The aim is to find the pressure at which YAgO2 (P6_3/mmc) has a band gap of 3.01 eV, within 0.01 eV. The runs use r2SCAN in the unnamed plane-wave code. Runs can be made at 0, 4, 8, 12 and 16 GPa only.

The first run is made at 0 GPa. The result is 2.89 eV. A result that is too low at an extreme setting leaves settings on one side only. The search therefore continued with 8 GPa. This run gave 3.01 eV. This is close enough to the target. The search took two runs in all.